Among 11 crystals of four elements, find one with an effective electron mass of 0.48 mₑ (tolerance 0.02 mₑ). Calculations: WC in SIESTA, one candidate per run. Relaxation was done separately, with LDA.

Each candidate's band gap, from earlier calculations:

```
candidate	band gap (eV)
LaYH6O6 (P-6)	3.94
ScAlInN3 (C2/m)	2.14
Cs2Tl2Br3F3 (R3m)	1.90
AlGa2InS6 (R3)	1.13
Cs2Ga2Br3F3 (R3m)	2.71
ScAlGa2S6 (R3)	0.91
GaIn5As3P3 (Pm)	0.31
Cs2In2Br3F3 (R3m)	2.38
Li2SiGeO5 (Cc)	4.33
GaIn5As2P4 (Pm)	0.38
ScInCu2O4 (P-3m1)	0.84
```

The choice uses a trend from earlier results for crystals of four elements: where the band gap is larger, the effective electron mass is mostly larger too.

1. Starting with ScAlGa2S6: 0.37 mₑ.
2. Fell short. Next, Cs2Tl2Br3F3, whose band gap is larger at 1.90 eV, gives 0.49 mₑ.

So this one matches 0.48 mₑ, and the search ends here.